# Worked exercise: screening crystals that contain palladium for a given maximum atomic spin moment

We searched among 10 crystals that contain palladium for one with a maximum atomic spin moment of 3.6 μB, within 0.1 μB, calculating the maximum atomic spin moment of one candidate at a time with RPBE in VASP 6.6.1. Before these calculations, the crystal structures had been relaxed with PBE.

Before the search, we gathered the density of states near the Fermi level of each candidate from earlier calculations:

\begin{tabular}{lrr}
\hline
candidate & structure & DOS within 0.2 eV of the Fermi level (states/eV per atom) \\
\hline
Mn4PdPt & R-3m & 0.802 \\
Co4PdPt & R-3m & 1.101 \\
NiPd & WC type & 2.030 \\
FePdAs & P-62m & 1.035 \\
CoPd & P3m1 & 1.041 \\
MnZnPd2 & Pmmm & 0.303 \\
Co2PdPt & Pmmm & 1.185 \\
MnPdAs & P-62m & 0.411 \\
MnFeNi4Pd2 & P-4m2 & 0.694 \\
Ni4PdPt & R-3m & 1.707 \\
\hline
\end{tabular}

For crystals that contain palladium, earlier results indicated that a higher density of states near the Fermi level mostly went with a smaller maximum atomic spin moment. We used this to choose among the candidates.

Starting with MnPdAs, we found a maximum atomic spin moment of 3.8 μB. The last value exceeded the target, so MnFeNi4Pd2, with its higher density of states near the Fermi level of 0.694 states/eV per atom, was calculated next, giving 3.6 μB. This crystal fell within the tolerance, so the search was complete after two runs.